Matching a target density within a set of crystals that contain oxygen

We sought, among 14 crystals that contain oxygen, one with a density of 7.4 g/cm³, within 0.2 g/cm³. The density was calculated for one candidate at a time, using MACE-MPA-0 in MACE 0.3.16.

The table below lists the known mean atomic mass of each candidate.

| candidate | mean atomic mass (u) |
|---|---|
| TaAsO (C2/m) | 90.62 |
| Mg4HfSiO8 (F-43m) | 30.84 |
| K2La2Ti3O10 (I4/mmm) | 38.80 |
| HfTiO4 (P-42_1m) | 48.39 |
| Hf4Al2CO (P-3m1) | 99.49 |
| Li4CoCuO4 (P2/m) | 21.42 |
| La2O3 (Pnma) | 65.16 |
| Mg4SiGeO8 (F-43m) | 23.28 |
| BaTi2SnO6 (P4/mmm) | 44.78 |
| Pd2SeO (Fmmm) | 76.95 |
| ScAlCu2O4 (P-3m1) | 32.88 |
| CsRbAl2As2O7 (Imm2) | 41.09 |
| Sr6GeSnO2 (Imm2) | 74.91 |
| AlBi3O6 (R3) | 74.99 |

Guided by earlier results for crystals that contain oxygen, candidates were chosen on the basis that a higher mean atomic mass mostly goes with a higher density among them. We began with Li4CoCuO4, whose density comes out as 3.7 g/cm³. Next, La2O3 was chosen for its higher mean atomic mass of 65.16 u, since the previous value was too low. It yields 6.8 g/cm³. Following the linear estimate of about 73.63 u for the mean atomic mass, the next candidate was Sr6GeSnO2 (74.91 u), which yields 4.7 g/cm³. Moving away from the target, the result of Sr6GeSnO2 shows that the mean atomic mass is not the only relevant factor. We continued with further candidates. With the value below the target, we turned to TaAsO, whose mean atomic mass is higher at 90.62 u, giving 7.4 g/cm³. This crystal is therefore the one sought, and the search ended after four runs.